How to screen crystals that contain cadmium for a target band gap

Using r2SCAN in VASP 6.6.1, we will calculate the band gap of 11 crystals that contain cadmium one by one until we find one at 1.5 eV, allowing a deviation of 0.1 eV. Since the mean nearest-neighbour distance of each candidate was calculated earlier, we can list it right away:

<table>
<tr><th>candidate</th><th>mean nearest-neighbour distance (Å)</th></tr>
<tr><td>Cd3SiGe2N6 (C2/m)</td><td>2.0840</td></tr>
<tr><td>Zn4CdS5 (P3m1)</td><td>2.3487</td></tr>
<tr><td>CdSi2SnO6 (C2/c)</td><td>1.7488</td></tr>
<tr><td>CdPbS2 (P3m1)</td><td>2.6173</td></tr>
<tr><td>CsYCdN2 (P-4m2)</td><td>2.5152</td></tr>
<tr><td>Cd3SnTe4 (Imma)</td><td>3.0357</td></tr>
<tr><td>BeCd2SeS2 (Imm2)</td><td>2.2797</td></tr>
<tr><td>LiCd2Pt (Heusler)</td><td>2.8172</td></tr>
<tr><td>CsCdN3O6 (R3)</td><td>1.5325</td></tr>
<tr><td>MgZn2CdSeS3 (Cm)</td><td>2.4027</td></tr>
<tr><td>Cd4TeSeS2 (I-4)</td><td>2.6028</td></tr>
</table>

Among crystals that contain cadmium, those with a larger mean nearest-neighbour distance have mostly shown a smaller band gap in earlier results. That rule guides the choice here. First on the list is Cd3SnTe4, which gives a band gap of 0.0 eV. That falls short, so the next candidate is MgZn2CdSeS3, with a smaller mean nearest-neighbour distance of 2.4027 Å. Its result is 2.3 eV. From the last two results, a linear estimate points to a mean nearest-neighbour distance of roughly 2.6229 Å. We try CdPbS2, whose mean nearest-neighbour distance of 2.6173 Å is nearest, and obtain 1.5 eV. Here we have found the crystal we wanted, after three runs.